# Selecting from crystals of the CsCl type that contain silver on the basis of lattice parameter a

Which of 9 crystals of the CsCl type that contain silver has a lattice parameter a of 3.446 Å, within 0.020 Å? The lattice parameter a is calculated with r2SCAN in VASP 6.6.1 for one candidate at a time. The table below lists the mean atomic mass, already known, for each candidate.

```json
[
  {"candidate": "CuAg", "mean atomic mass (u)": 85.71},
  {"candidate": "AgW", "mean atomic mass (u)": 145.86},
  {"candidate": "NbAg", "mean atomic mass (u)": 100.39},
  {"candidate": "AgSn", "mean atomic mass (u)": 113.29},
  {"candidate": "GaAg", "mean atomic mass (u)": 88.80},
  {"candidate": "ZrAg", "mean atomic mass (u)": 99.55},
  {"candidate": "LiAg", "mean atomic mass (u)": 57.41},
  {"candidate": "InAg", "mean atomic mass (u)": 111.34},
  {"candidate": "LaAg", "mean atomic mass (u)": 123.39}
]
```

Earlier results for crystals of the CsCl type that contain silver show that those with a higher mean atomic mass mostly have a larger lattice parameter a, which guides the choice among these candidates. The search starts with LaAg, which gives 3.814 Å. Next, because the value is too high, comes CuAg, whose mean atomic mass of 85.71 u is lower. Its result is 3.065 Å. A straight line through the last two results puts the target at a mean atomic mass of about 104.88 u. Of those left, NbAg comes nearest (100.39 u), and it gives 3.291 Å. By a linear estimate from the last two results, the target corresponds to a mean atomic mass of about 110.46 u. The closest remaining candidate, InAg at 111.34 u, gives 3.458 Å. The crystal thus meets the target within the tolerance, and the search ended.